Finding the strain along [010] under uniaxial stress that gives GeSn3O8 (P2) a chosen band gap

The question is at which strain along [010] under uniaxial stress the band gap of GeSn3O8 (P2) reaches 3.01 eV, within 0.01 eV. Calculations with HSE06@PBE in GPAW 26.7.0 are used to answer it. The atomic positions and cell shapes had been optimised with PBEsol in advance. The accessible settings are limited to -1, 0, +1 and +2 %.

Starting at 0 %, the calculation returns 3.03 eV. The value so far exceeds the target. To find the direction, a second run is made at +2 %, which gives 2.95 eV.

Since the target falls between the values at 0 % and +2 %, the next setting is +1 %. The result is 3.00 eV. The target of 3.01 eV is thus met within the tolerance. The search ends after three runs. An interpolation between the runs places the exact value of 3.01 eV near +0.67 %.